Among crystals that contain germanium: a crystal with a specified minimum direct gap

Among 12 crystals that contain germanium, the task is to find a crystal whose minimum direct gap is 3.9 eV to within 0.1 eV. The minimum direct gap is calculated with PBE, in FLEUR, candidate by candidate. Structures come from an earlier relaxation with PBEsol. Each candidate's mean atomic mass is known in advance:

| candidate | structure | mean atomic mass (u) |
|---|---|---|
| Si3GeO8 | Pmmm | 24 |
| GeSnO4 | Pmn2_1 | 43 |
| Ge3N4 | Fd-3m | 39 |
| Ba2GeTe3 | P-3m1 | 122 |
| GeSnO4 | P2_1/c | 43 |
| MgGeO3 | Pnma | 29 |
| Ge2SnSe3 | Cm | 83 |
| Ge3SnO8 | Immm | 39 |
| SiGeSn2O8 | Pm | 39 |
| RuGe | P2_13 | 87 |
| GeTeO4 | Cmmm | 44 |
| TaNbGeO6 | P4_2nm | 49 |

Among crystals that contain germanium, a higher mean atomic mass has mostly gone with a smaller minimum direct gap in earlier results. The choice follows this. First comes RuGe. Its minimum direct gap is 0.3 eV. The result falls short, so a lower mean atomic mass is tried: Si3GeO8, at 24 u, gives 3.9 eV. That matches the target of 3.9 eV within the tolerance, so this is the crystal looked for, found after two runs.